At which biaxial strain in the (11-20) plane does the band gap of YSc3In4N8 (P3m1) come to 0.94 eV, within 0.01 eV? We answer this with PBEsol calculations in VASP. Runs are available at -3, -2, -1 and 0 % and at no other setting.

The first run, at 0 %, gives 1.00 eV.
The opening run at the edge of the range returns a value above the target. That leaves settings on one side only, and −2 % comes next, with a result of 0.87 eV.
From the last two runs, a linear estimate puts the target at about −0.9 %. The run at −1 %, the nearest available setting, returns 0.94 eV.
The result lies within the tolerance, which ends the search after three runs.

The table below lists every run described above, in the order we carry them out.

```
strain (%)  band gap (eV)
0                    1.00
−2                   0.87
−1                   0.94
```